The aim was to find the pressure that brings the lattice parameter c of AlBPN (P-6m2) to 6.5010 Å, within 0.0300 Å. I calculated it with PBE+D3(BJ) in Quantum ESPRESSO. Only the settings 0, 1, 2 and 4 GPa are open to calculation here.

At 0 GPa, the first run gives 6.9327 Å. So far the value is too high. Since pressure usually shortens the lattice parameters, I moved to 2 GPa, which gives 6.5121 Å. The result meets the target of 6.5010 Å within the tolerance, so the search ends after two runs.